Looking through crystals that contain manganese for a given volume per atom

The task here is to find, among 10 crystals that contain manganese, a crystal whose volume per atom is 18.007 Å³ within 0.300 Å³. Each candidate is calculated in turn with MACE-MPA-0 in MACE 0.3.16.

The known values of the mean atomic mass for all candidates are collected in the table below.

| candidate | structure | mean atomic mass (u) |
|---|---|---|
| Mn3Cu5Ag2 | P4/mmm | 69.83 |
| MnFe3B4 | Pm | 33.21 |
| LaMnFeGe2 | I-4m2 | 78.99 |
| RbMnCuN2 | P-4m2 | 46.39 |
| Na2Mn2BiAs | P4mm | 73.29 |
| Sc2MnAlC | P4/mmm | 36.77 |
| LiMnF3 | P6_322 | 23.77 |
| Mn2CdHg | Heusler | 105.72 |
| V2MnCoSb2 | R3m | 76.55 |
| TiMnPb2O6 | P4/mmm | 61.32 |

Among crystals that contain manganese, a higher mean atomic mass mostly goes with a larger volume per atom, as earlier results show. This tells us which candidates to try first. The search opens with LiMnF3, which gives 11.608 Å³. Too low. Following the rule of thumb, we move to a higher mean atomic mass and calculate TiMnPb2O6 (61.32 u), which gives 12.339 Å³. Since the value is too low, we choose Mn2CdHg, which has a higher mean atomic mass of 105.72 u. The calculation yields 17.920 Å³. This crystal therefore meets the target of 18.007 Å³ within the tolerance, and the search ends after three runs.